To find a crystal among 11 crystals of space group I4/m whose band gap is 0.67 eV, within 0.10 eV, we run vdW-DF-C09 calculations in SIESTA 5.4.2 for one candidate at a time.

Earlier calculations give the mean nearest-neighbour distance for every candidate, as listed in the following table.

```
candidate  mean nearest-neighbour distance (Å)
Ga2Te5                                   2.736
Ba2CaMoO6                                2.138
In2Te5                                   2.887
Sr2MgWS6                                 2.512
Sr2MgWO6                                 2.074
Mg4Sc                                    3.081
ScAg4                                    2.888
Sr2MgWSe6                                2.650
Sr2TiSnO6                                2.091
Ba2CaWO6                                 2.143
ScAu4                                    2.885
```

In earlier results for crystals of space group I4/m, the mean nearest-neighbour distance and the band gap mostly move in opposite directions, those with a larger mean nearest-neighbour distance having a smaller band gap. We follow this trend in choosing. The first candidate is Sr2MgWO6, and its band gap comes out as 2.95 eV. This is too high, so we turn to a crystal with a larger mean nearest-neighbour distance: Ga2Te5, with 2.736 Å. It gives 0.70 eV. This crystal is the one we were looking for, found after two runs.